The question here is which of 11 crystals that contain magnesium has a formation energy of -0.458 eV/atom, within 0.070 eV/atom. The formation energy is calculated for one candidate at a time with PBE in VASP. Earlier calculations already provide the mean nearest-neighbour distance for every candidate, and these values are collected in the following table.

<table>
<tr><th>candidate</th><th>structure</th><th>mean nearest-neighbour distance (Å)</th></tr>
<tr><td>MgHg2Te2Se</td><td>P3m1</td><td>2.745</td></tr>
<tr><td>Mg14SiBi</td><td>Amm2</td><td>3.100</td></tr>
<tr><td>BaLi2MgP2O8</td><td>P-3</td><td>1.754</td></tr>
<tr><td>MgS</td><td>rock salt</td><td>2.612</td></tr>
<tr><td>MgZn3O4</td><td>Cc</td><td>1.992</td></tr>
<tr><td>MgTiB4</td><td>Immm</td><td>1.976</td></tr>
<tr><td>Mg2SiSnAs4</td><td>C2</td><td>2.491</td></tr>
<tr><td>MgZn3Cd2O6</td><td>C222</td><td>2.041</td></tr>
<tr><td>Ba3MgP2O</td><td>P4/mmm</td><td>2.577</td></tr>
<tr><td>MgPtAs2</td><td>R3m</td><td>2.448</td></tr>
<tr><td>Mg14ZnAl</td><td>Amm2</td><td>3.062</td></tr>
</table>

Earlier results for crystals that contain magnesium indicate that a larger mean nearest-neighbour distance mostly goes with a higher formation energy, and the workflow uses this to choose among the candidates. For Ba3MgP2O, the first crystal calculated, the formation energy is -1.257 eV/atom. Since the result lies below the target, a crystal with a larger mean nearest-neighbour distance is taken next: Mg14ZnAl, at 3.062 Å, which gives 0.001 eV/atom. Drawing a straight line through the two most recent results places the target near a mean nearest-neighbour distance of 2.885 Å. The nearest remaining crystal is MgHg2Te2Se, at 2.745 Å, which yields -0.427 eV/atom. With this value the crystal meets the requirement, and no further candidates need to be calculated.